Calculations with PBE in Quantum ESPRESSO 7.5 are used to find at which pressure the lattice parameter a of Ta2O5 (I4/mmm) comes to 5.238 Å, within 0.002 Å. Calculations can be done at 0, 2.5, 5 and 10 GPa only.

At 0 GPa, the first run gives 5.274 Å. The last result is too high, and pressure usually shortens the lattice parameters. The next setting is 2.5 GPa. It yields 5.260 Å.

From a straight line through the last two points, the target lies at about 6.4 GPa. The run at 5 GPa gives 5.249 Å. That moved toward the target but fell short. At 10 GPa, further on, the result is 5.237 Å. The result meets the target of 5.238 Å within the tolerance. The search ends after four runs.